A screen of crystals that contain gallium by shear modulus

The question addressed here is which of 8 crystals that contain gallium reaches a shear modulus of 31.87 GPa, allowing a deviation of 0.80 GPa. Candidates were calculated singly with RPBE in SIESTA. The following table lists the formation energy of each candidate, taken from earlier calculations.

```
candidate    structure  formation energy (eV/atom)
Li3GaIn            R3m                     −0.2934
GaAs          wurtzite                     −0.3700
AlGaInP3          P3m1                     −0.4071
GaAs       zinc blende                     −0.3847
Sc3GaC           Pm-3m                     −0.7130
ScGaCu2O4        P-3m1                     −1.7824
GaAs         rock salt                     −0.0309
GaInCu2O4        P-3m1                     −1.1131
```

Earlier results for crystals that contain gallium show that those with a higher formation energy mostly have a lower shear modulus. This tendency guides the choice of the next candidate.

For ScGaCu2O4, the first candidate, the calculated shear modulus is 44.44 GPa. As the result exceeds the target, the search moves to a higher formation energy. The next candidate, GaInCu2O4 (−1.1131 eV/atom), yields 32.29 GPa. This is the crystal that was looked for, and the search concludes after two runs.